Selecting one of the crystals of space group C2/m that contain oxygen by its density

Among 15 crystals of space group C2/m that contain oxygen, we look for a density of 5.7 g/cm³. A deviation of up to 0.1 g/cm³ is accepted. Candidates are calculated one by one with HSE06, using the unnamed code. The table below gives the mean atomic mass of all candidates. These values are known beforehand.

| candidate | mean atomic mass (u) |
|---|---|
| Al2NiCu3O6 | 33 |
| Co2As2O7 | 35 |
| ScIn2Cu3O6 | 47 |
| GdGa3O6 | 46 |
| ZrSnO4 | 46 |
| Sc3Ga4InO12 | 36 |
| Ba2LaTaO6 | 69 |
| Ba2YTaO6 | 64 |
| MgBi2O6 | 60 |
| NbO2 | 42 |
| SrCa4O5 | 33 |
| SnO2 | 50 |
| Ba2TaBiO6 | 76 |
| In2Ge2O7 | 44 |
| Sc2O3 | 28 |

We use a trend from earlier results. In crystals of space group C2/m that contain oxygen, the density is mostly higher when the mean atomic mass is higher.

We start with Co2As2O7. The result is 4.8 g/cm³.

Too low. We move to a higher mean atomic mass and pick GdGa3O6, whose mean atomic mass is 46 u. This gives 6.1 g/cm³.

The result is above the target. Next: a crystal with a lower mean atomic mass, namely In2Ge2O7 (44 u). Result: 5.7 g/cm³.

That matches the target. The search stops here.